Calculations with PBE in CP2K 2026.2 were made for one candidate after another, to find among 15 crystals of two elements one with a maximum zone-centre phonon frequency without LO shift of 202.2 cm⁻¹ within 20.0 cm⁻¹. Each candidate was listed with its mean atomic mass, which was known beforehand.

<table>
<tr><th>candidate</th><th>mean atomic mass (u)</th></tr>
<tr><td>ZrGa (WC type)</td><td>80</td></tr>
<tr><td>Ta2C (CdI2 type)</td><td>125</td></tr>
<tr><td>GeO2 (C222_1)</td><td>35</td></tr>
<tr><td>InSb (zinc blende)</td><td>118</td></tr>
<tr><td>AlP (zinc blende)</td><td>29</td></tr>
<tr><td>Ni2Si (antifluorite)</td><td>48</td></tr>
<tr><td>PtBi (NiAs type)</td><td>202</td></tr>
<tr><td>SiGe (zinc blende)</td><td>50</td></tr>
<tr><td>Al3Ir (Cu3Au type)</td><td>68</td></tr>
<tr><td>MgO (zinc blende)</td><td>20</td></tr>
<tr><td>Al2Pb (antifluorite)</td><td>87</td></tr>
<tr><td>NbMo2 (I4/mmm)</td><td>95</td></tr>
<tr><td>Ga3W (I4/mmm)</td><td>98</td></tr>
<tr><td>NbGa3 (I4/mmm)</td><td>76</td></tr>
<tr><td>Si3Ge5 (P-43m)</td><td>56</td></tr>
</table>

Among crystals of two elements, a higher mean atomic mass had mostly gone with a lower maximum zone-centre phonon frequency without LO shift in earlier results, and the candidates were chosen accordingly.

The first candidate was Al3Ir, with a maximum zone-centre phonon frequency without LO shift of 359.6 cm⁻¹. The result exceeded the target, and NbMo2, whose mean atomic mass was 95 u, was chosen for its higher mean atomic mass. It gave 255.6 cm⁻¹. A linear estimate from the last two results placed the target near a mean atomic mass of 109 u. The closest remaining candidate was InSb, at 118 u, which gave 163.8 cm⁻¹. A straight line through the last two results put the target at a mean atomic mass of about 108 u. Of the remaining candidates, Ga3W (98 u) came nearest and gave 199.3 cm⁻¹. With this result, the crystal that had been sought was found after four runs.